We searched 8 crystals of space group P-43m for one with a lattice thermal conductivity at 300 K of 34.98 W/(m K), within 1.00 W/(m K), computing the lattice thermal conductivity at 300 K of each candidate in turn with PET-MAD-S 1.6 in UPET. Earlier calculations give the Debye temperature of each candidate, listed below.

```
candidate  elastic Debye temperature (K)
Ga4As3P                           341.92
Ga4SbP3                           360.66
Ga4SbAs3                          304.35
AlGa3P4                           440.93
Zn4SeS3                           331.49
GaB3P4                            782.72
Al3InAs4                          329.69
Ga4AsP3                           389.07
```

Among crystals of space group P-43m, a higher Debye temperature has mostly gone with a higher lattice thermal conductivity at 300 K in earlier results, and this guides which candidate to try.

The first candidate is Zn4SeS3, whose lattice thermal conductivity at 300 K comes out as 20.64 W/(m K).

Since the result is too low, we chose Ga4AsP3, whose Debye temperature is higher at 389.07 K, and obtained 41.85 W/(m K).

A straight line through the last two results puts the target at a Debye temperature of about 370.42 K. Of the remaining candidates, Ga4SbP3 (360.66 K) comes nearest, and it gives 34.76 W/(m K).

That is close enough to the target, 34.98 W/(m K), and the search ends with this crystal after three runs.